We run VASP with PBE on AlGa2Sb3 (Imm2) and change the pressure until the volume per atom lands on 30.1 Å³, within 0.1 Å³. Here the calculations cover 0, 1.5, 3, 4.5 and 6 GPa and no other settings.

The first run, at 4.5 GPa, gives 27.8 Å³. Right now we are too low. Here the physics helps: pressure lowers the volume per atom. That points us to 3 GPa, which gives 28.4 Å³.

If we draw a straight line through the last two points, it reaches the target near -1.3 GPa. We run the closest available setting, 0 GPa, and get 30.1 Å³. So 0 GPa is our answer, with 30.1 Å³. It takes three runs to get there.